Here is how I searched the 8 crystals that contain sodium for one with a formation energy of -0.328 eV/atom, to within 0.060 eV/atom. Each formation energy was calculated separately with PBE in the unnamed code. Each candidate's mean nearest-neighbour distance was already available from earlier calculations, and the table below lists them.

| candidate | mean nearest-neighbour distance (Å) |
|---|---|
| NaBi (P4/mmm) | 3.444 |
| Na4Li2MnCl8 (I4/mmm) | 2.669 |
| Na6AgAuO4 (Cmmm) | 2.173 |
| Na2CO3 (C2/m) | 1.691 |
| NaInSnO4 (Pmc2_1) | 2.135 |
| NaNbH3O (P-1) | 1.962 |
| Na2MgMn3O8 (R-3m) | 1.972 |
| NaGaTeSe (P4/mmm) | 2.870 |

In earlier results for crystals that contain sodium, the ones with a larger mean nearest-neighbour distance mostly have a higher formation energy too, so I picked candidates with that in mind.

The first candidate was Na6AgAuO4, with a formation energy of -1.057 eV/atom.

The value fell short, so I went on to Na4Li2MnCl8, whose mean nearest-neighbour distance of 2.669 Å is larger. It came out at -1.689 eV/atom.

The result for Na4Li2MnCl8 moved away from the target, against the rule of thumb, so the mean nearest-neighbour distance is clearly not all that counts. I carried on with the search from there. Being too low, the result pointed to a crystal with a larger mean nearest-neighbour distance. That was NaBi, at 3.444 Å, with a result of -0.301 eV/atom.

This is therefore the crystal the search was meant to find, reached after three runs.